To find a crystal among 12 crystals of space group P-43m with a maximum zone-centre phonon frequency without LO shift of 350.3 cm⁻¹ (within 20.0 cm⁻¹), I calculated candidates one at a time using HSE06 in the unnamed plane-wave code. From earlier calculations, the mean nearest-neighbour distance of each candidate is already known:

| candidate | mean nearest-neighbour distance (Å) |
|---|---|
| BeCu3Te4 | 2.452 |
| In3BN4 | 1.833 |
| Cu3AsS4 | 2.257 |
| GaIn3N4 | 2.043 |
| Mg3BeTe4 | 2.603 |
| In7Au4Sn | 2.850 |
| ScIn3N4 | 2.121 |
| Mg3ZnTe4 | 2.726 |
| Mg3HgTe4 | 2.803 |
| In7CuAu4 | 2.798 |
| CuBC4N4 | 1.273 |
| In7Au4Sb | 2.857 |

To pick the next candidate, it helps that earlier results for crystals of space group P-43m show the maximum zone-centre phonon frequency without LO shift mostly falling as the mean nearest-neighbour distance rises: a larger mean nearest-neighbour distance tends to mean a lower maximum zone-centre phonon frequency without LO shift. For GaIn3N4, the first candidate, the calculation gives 624.3 cm⁻¹. With the last result too high, Cu3AsS4 follows (mean nearest-neighbour distance 2.257 Å, which is larger), and it gives 353.4 cm⁻¹. This crystal matches 350.3 cm⁻¹ within tolerance, which ends the search.